Among 15 crystals of two elements, which one has an elastic constant C33 of 451.69 GPa, within 6.00 GPa? vdW-DF-C09 calculations in SIESTA are run for one candidate at a time. Known volume per atom, taken from earlier calculations, per candidate:

```
candidate,structure,volume per atom (Å³)
HfS2,CdI2 type,21.305
NaN3,R-3m,14.300
GaP,wurtzite,20.682
CdCl2,R-3m,23.933
VS2,CdI2 type,16.253
BP,wurtzite,11.902
PtTe2,CdI2 type,25.014
NbTe2,P6_3/mmc,26.605
CdCl2,CdI2 type,23.981
AlP,wurtzite,20.879
Mg3P2,P-3m1,19.662
BiSb,R3m,33.103
La2O3,P-3m1,16.023
InP,wurtzite,26.041
TiS2,CdI2 type,18.159
```

For crystals of two elements, earlier results indicate that the elastic constant C33 is mostly lower where the volume per atom is larger. The search uses this to decide which candidate to try.

The search starts with Mg3P2. The result is 96.54 GPa. That is too low. So the next candidate has a smaller volume per atom: BP, with 11.902 Å³. It gives 447.60 GPa. This is the crystal searched for. The search ends.